The aim was to find which of 9 crystals that contain iodine had an electronic permittivity of 2.32, within 0.10. The electronic permittivity was calculated for one candidate at a time with PBEsol in VASP 6.6.1.

Values of the band gap were available from earlier calculations for all candidates. They are collected in the table below.

```
candidate  structure  band gap (eV)
Cs2TeICl5       I4mm           2.09
LiS3I           P6_3           1.74
CsRbICl         P4mm           4.10
Cd2P3I          C2/c           1.06
NaI        CsCl type           2.26
LiI        rock salt           4.31
CsRbIBr       P4/mmm           3.82
CaI2            Pnnm           3.33
Na4IF3         Pm-3m           4.50
```

For crystals that contain iodine, earlier results indicated that the electronic permittivity is mostly lower where the band gap is larger. This was used to pick candidates. The search started from CsRbIBr, which gave 2.73. Being too high, this pointed to a crystal with a larger band gap. The choice was CsRbICl, with 4.10 eV, and it gave 2.60. The value exceeded the target, so the search moved to a larger band gap, taking LiI (4.31 eV). It gave 4.35. Against expectation from the band gap, the result for LiI moved away from the target. The search continued with other candidates. To bring the value down, a larger band gap was needed. Na4IF3, with a band gap of 4.50 eV, came next and gave 2.27. The value was within the tolerance, so this crystal was taken as the result of the search.